We want the lattice parameter a of SiGe (Pm) to be 6.1483 Å, give or take 0.0600 Å. The setting we change is the share of Ge replaced by C. Each run is a PET-MAD-S 1.6 calculation in UPET. Keep the available settings in mind. They are 0, 12.5, 50, 87.5 and 100 %, and nothing in between.

First run: at 0 %, we get 6.7834 Å. Since the first setting was at the end of the list and gave a value that is too high, the remaining settings all lie on one side. We take 50 %. The result is 6.1593 Å. That is within the tolerance, so the search stops here.